This section describes a search among 11 films with (001) faces for an electron affinity of 3.94 eV (tolerance 0.08 eV). Candidates were calculated sequentially with PBEsol in GPAW. The band gap of each candidate, as known from earlier calculations, is listed in the table below.

```
candidate       crystal structure                     film  band gap (eV)
InI(001)                        –  12 Å, In at the surface          1.435
MgZnO2(001)              I4_1/amd                    4.3 Å          1.252
Ca3In2As4(001)               Pnnm                    8.7 Å          0.419
HfTiO4(001)                  C2/m                   14.5 Å          2.942
Al2SiO5(001)                 Cmcm                    9.1 Å          5.071
Na3AsS4(001)                I-43m                    7.0 Å          2.120
SnO2(001)                P4_2/mnm                    6.4 Å          0.894
ZrO2(001)                P4_2/mnm                    9.7 Å          3.819
ZrSiO4(001)                I4_1/a                    7.8 Å          4.167
AgCl(001)               rock salt                   16.3 Å          0.814
Hf3Se2O4(001)                   –   8 Å, Se at the surface          0.904
```

For films with (001) faces, earlier calculations indicate that the electron affinity is mostly smaller where the band gap is larger. This relation informed the order in which candidates were examined. For ZrSiO4(001), taken first, the result is 3.28 eV. The result is under the target, so we moved to HfTiO4(001), a crystal with a smaller band gap (2.942 eV). Its value is 3.97 eV. This crystal is therefore the one sought, and the search ends here.